### Finding the share of Os replaced by Ru that gives Al2Os (I4/mmm) its wanted volume per atom

This search asks at which share of Os replaced by Ru Al2Os (I4/mmm) reaches a volume per atom of 13.78 Å³, within 0.01 Å³. UPET 0.3.1 with PET-OMAD-S supplies the values. Only the settings 0, 25, 50, 75 and 100 % are available for a run, and the search stays within them.

We start at 50 % and obtain 13.73 Å³. The value is too low, but one run cannot tell us the direction. So we try 100 % and obtain 13.66 Å³. The last two runs, joined by a straight line, point to about 14 %. At 25 %, the nearest available setting, we find 13.75 Å³. A linear estimate gives about 0 %. Since 0 % is the nearest available setting, we run it and get 13.78 Å³. With this value inside the tolerance, no further run is needed.

The following table collects all the runs from this section in the order of calculation.

```
share replaced (%)  volume per atom (Å³)
50                                 13.73
100                                13.66
25                                 13.75
0                                  13.78
```